Tuning the volume per atom of AlGa6P7 (R3m) by strain along [11-20] under uniaxial stress

The aim is to find the strain along [11-20] under uniaxial stress at which the volume per atom of AlGa6P7 (R3m) reaches 20.970 Å³, within 0.020 Å³. This is determined by a series of PBE calculations in VASP. Calculations are available only at the following settings: 0, +1, +2 and +3 %.

Starting at 0 %, one obtains 20.848 Å³. The result up to this point is too low. Given that stretching a crystal usually gives it more volume, the setting +2 % is examined next. It gives 21.078 Å³.

A straight line through the last two results reaches the target at about +1.1 %. The nearest available setting, +1 %, gives 20.963 Å³. This is within the tolerance around the target, and no further runs are needed. The search required three runs in total.